## Finding the biaxial strain in the (010) plane that gives In2SiGeO7 (Cm) its wanted mean nearest-neighbour distance

For In2SiGeO7 (Cm), we search for the biaxial strain in the (010) plane that brings the mean nearest-neighbour distance to 1.779 Å, within 0.001 Å. Each run uses PBE in VASP. Only the settings -2.4, -1.2, 0, +1.2 and +2.4 % are available for a run, and the search stays within them.

Starting at 0 %, we find 1.775 Å. The current result is too low. Since stretching a crystal usually moves its atoms apart, the next run moves to +1.2 %, which gives 1.778 Å. The result falls within the tolerance, which completes the search.